This entry records a search among 12 crystals that contain niobium for a density of states near the Fermi level of 0.243 states/eV per atom, within 0.040 states/eV per atom. I run PBEsol in Quantum ESPRESSO for one candidate at a time.

The volume per atom of each candidate is known from earlier calculations:

```
candidate           volume per atom (Å³)
TiNb2N3 (P-3m1)                   10.091
Ta3Nb3Sn2 (Pmm2)                  18.169
SrNb2C2 (P2/m)                    16.996
Ta2Nb (P-3m1)                     17.634
Zr2HfNb2N5 (Immm)                 11.168
Ta3Nb5 (Pmmm)                     17.536
Zr2TaNbN4 (Pmm2)                  11.043
Ta3Nb2N5 (P-6m2)                  10.637
Nb4C3 (R-3m)                      12.213
ZrNb2CN2 (I4/mmm)                 11.152
NbZn3 (Cu3Au type)                14.499
Nb3MoN4 (P-6m2)                   10.265
```

Among crystals that contain niobium, a larger volume per atom has mostly gone with a higher density of states near the Fermi level in earlier results, so I let that guide which candidate to try.

The first run, on NbZn3, gives 0.339 states/eV per atom.

The result is too high. Next is Nb4C3, whose volume per atom is smaller at 12.213 Å³, and it gives 0.388 states/eV per atom.

With Nb4C3 the value went the wrong way, contrary to the rule of thumb. The volume per atom alone does not decide it, and I go on. To bring the value down I go to a smaller volume per atom: ZrNb2CN2 at 11.152 Å³ gives 0.399 states/eV per atom.

The rule of thumb fails for ZrNb2CN2: the result moved away from the target. Clearly the volume per atom is not all that matters. I keep searching. To bring the value down I go to a smaller volume per atom: Nb3MoN4 at 10.265 Å³ gives 0.262 states/eV per atom.

I stop at Nb3MoN4, which gives 0.262 states/eV per atom, close enough to 0.243 states/eV per atom. I needed four runs.